Using VASP with PBEsol, we calculate the formation energy of 11 crystals of space group Fm-3m that contain sulfur one by one until one comes to -0.37 eV/atom, within 0.05 eV/atom. The mean atomic masses of the candidates, known in advance, are:

```
candidate  mean atomic mass (u)
LaNi2PbS6                  65.6
WPb3S6                     99.8
CaLaNi2S6                  48.9
SrLaNi2S6                  53.6
La2TiCoS6                  57.7
ScPb2AsS6                  72.7
La2FeSnS6                  64.5
Sr2MgSO6                   32.8
La2TiVS6                   56.9
Sr2FeMoS6                  51.9
ScPb2PS6                   68.3
```

The choice is guided by earlier results for crystals of space group Fm-3m that contain sulfur: where the mean atomic mass is higher, the formation energy is mostly higher as well. First, WPb3S6: the result is -0.07 eV/atom. The result exceeds the target. We move to a lower mean atomic mass and take ScPb2AsS6 (72.7 u), which yields -0.39 eV/atom. That meets the target of -0.37 eV/atom within the tolerance. The search ends here, after two runs.